The task here is to find the biaxial strain in the (0001) plane that brings the mean nearest-neighbour distance of ZrTiN2 (R-3m) to 2.159 Å, with a tolerance of 0.002 Å. The answer comes from calculations with PBEsol using VASP. Calculations are available only at the following settings: -1, 0, +1 and +2 %.

We start at 0 % and obtain 2.171 Å.

The value so far is too high. Since stretching a crystal usually moves its atoms apart, the next setting should lie on the side this indicates, so we try −1 %. It gives 2.160 Å.

This is within the tolerance of the target, so the search ends here.